**Finding the shear strain between [1-100] and [11-20] at which HfSeS (P3m1) reaches a given band gap**

Using PBE+D3(BJ) in GPAW 26.7.0, we search for the shear strain between [1-100] and [11-20] at which the band gap of HfSeS (P3m1) lies within 0.010 eV of 0.547 eV. We are restricted to the settings 0, +1.5, +3 and +4.5 %, and no other runs can be performed.

At +3 %, the starting point, the result is 0.392 eV.
We are below the target and do not yet know the direction to move in, so we calculate at +1.5 % as well and get 0.468 eV.
The straight line through the two latest runs meets the target at about -0.1 %. Taking the nearest available setting, 0 %, we find 0.542 eV.
The result lies within the tolerance, and the search for 0.547 eV is complete after three runs.